Here the biaxial strain in the (0001) plane serves as the setting to be tuned. The goal is a band gap of 0.431 eV for ZrS2 (CdI2 type), within 0.007 eV, as calculated with LDA in GPAW. The crystal structures had been relaxed with PBE+D3(BJ) before these calculations. The available runs cover the settings -2.25, -1.5, -0.75 and 0 %. No other setting can be run.

At 0 %, the result is 0.470 eV.

The first run was made at an extreme setting. Its result was too high. This left only the settings on one side as candidates. The next choice was -0.75 %, which gave 0.428 eV. The result meets the target of 0.431 eV within the tolerance. No further run is needed, and the search ends after two runs.